## Finding a crystal with a given volume per atom among crystals of three elements

The task is to find, among 11 crystals of three elements, a crystal with a volume per atom of 17.8 Å³. The tolerance is 0.6 Å³. The calculations use r2SCAN in VASP 6.6.1, one candidate at a time.

For every candidate, the mean atomic mass is known beforehand. The following table gives it.

| candidate | mean atomic mass (u) |
|---|---|
| ZnCdTe2 (R-3m) | 108.25 |
| TaNb3C4 (Pm-3m) | 63.46 |
| TiGe2O6 (C2) | 32.12 |
| VMoC (P3m1) | 52.97 |
| ZrRuN2 (R-3m) | 55.08 |
| ZnMoN2 (P3m1) | 47.34 |
| Mg3SbN (Pm-3m) | 41.74 |
| VW3O8 (Cmmm) | 60.87 |
| Hf6CO (P312) | 137.37 |
| Tl2CO3 (C2/m) | 78.13 |
| In3SbAs2 (P3m1) | 102.68 |

Earlier results for crystals of three elements help here. In them, mean atomic mass and volume per atom mostly increase together. The choice of candidate follows from this.

We start with VW3O8. The calculation gives 11.0 Å³.

The value lies below the target. So the next candidate should have a higher mean atomic mass. We take In3SbAs2, whose mean atomic mass is 102.68 u. The result is 30.7 Å³.

A straight line through the last two results puts the target at a mean atomic mass of about 75.30 u. Among the remaining candidates, Tl2CO3 comes nearest, at 78.13 u. It gives 17.3 Å³.

This crystal meets the target within the tolerance. No further candidates are needed.